# Finding the biaxial strain in the (0001) plane that gives Al4Se3S (P3m1) a target minimum direct gap

For Al4Se3S (P3m1), I need the biaxial strain in the (0001) plane that brings the minimum direct gap to 2.393 eV, within 0.050 eV. The runs use rev-vdW-DF2 in CP2K. Before computing the values, I relaxed the structures with PBE+D3(BJ). The available settings are -1.5, 0, +1.5 and +3 %, and nothing in between.

I begin with 0 % and get 2.162 eV. Below the target. To find the direction, I add a run at +1.5 %. It gives 1.810 eV. From a straight line through the last two runs: about -1.0 %. Next run at -1.5 %, the closest I can use. Result: 2.416 eV. That meets the target of 2.393 eV, and I end the search.